**Search over share of Fe replaced by Co for a given mean nearest-neighbour distance of TiFe (CsCl type)**

The question is which share of Fe replaced by Co brings the mean nearest-neighbour distance of TiFe (CsCl type) to 2.564 Å, with a tolerance of 0.001 Å. It is answered with PET-OMat-S calculations in UPET 0.3.1. Results can be obtained for 0, 25, 50, 75 and 100 %, and for no setting in between or beyond.

The first run, at 50 %, gives 2.569 Å.

The value is too high. A single run gives no direction, so a second run follows at 0 %, giving 2.558 Å.

A linear estimate based on the last two runs gives roughly 27 %. The next run uses 25 %, nearest to that, and yields 2.563 Å.

This is within the tolerance, and the search ends here.

The following table gives every run described above, in chronological order.

| share replaced (%) | mean nearest-neighbour distance (Å) |
|---|---|
| 50 | 2.569 |
| 0 | 2.558 |
| 25 | 2.563 |